Target: formation energy of -1.093 eV/atom ± 0.100 eV/atom among 12 crystals that contain calcium. Candidates are calculated one by one with PBEsol in Quantum ESPRESSO. From earlier calculations, the volume per atom of each candidate is known:

\begin{tabular}{lr}
\hline
candidate & volume per atom (Å³) \\
\hline
CaO (rock salt) & 13.545 \\
Ca2LaTaN4 (I-4m2) & 14.042 \\
CaZn2As2 (P-3m1) & 20.308 \\
Ca2TiTaO6 (I4/m) & 11.614 \\
CaSi2 (CdI2 type) & 20.774 \\
SrCa2SbN (P4/mmm) & 23.841 \\
CaHfN2 (R-3m) & 12.803 \\
Sr3CaAl6O13 (R3m) & 15.793 \\
CaSc2GeO6 (Fm-3m) & 13.070 \\
Ca3TlCd2 (P-3m1) & 27.025 \\
CaZn3Cu2 (Cmmm) & 15.675 \\
SrCa2Sb2 (P-3m1) & 35.036 \\
\hline
\end{tabular}

The choice of candidates follows a trend seen earlier for crystals that contain calcium. Those with a larger volume per atom mostly have a higher formation energy. Run 1, Ca3TlCd2: -0.420 eV/atom. The result is too high. Moving to a smaller volume per atom, SrCa2SbN at 23.841 Å³ gives -1.111 eV/atom. The result is close enough to -1.093 eV/atom, and the search ends with this crystal.